**Finding the biaxial strain in the (010) plane at which Hf2SiSnO8 (Cmm2) has the strain normal to the plane we want**

Which biaxial strain in the (010) plane brings the strain normal to the plane of Hf2SiSnO8 (Cmm2) to -0.31 %? We accept anything within 0.06 %. To find out, we run MACE-MPA-0 in MACE. The catch is that runs exist for -1.5, -0.75, +0.75 and +1.5 % and for nothing in between.

The first run is at -0.75 %. It gives 0.32 %.

Right now we are too high. From physics, a crystal that is stretched in a plane usually gets thinner across it. So the next run should use +0.75 %. That run gives -0.31 %. That is close enough to the target. The search took two runs.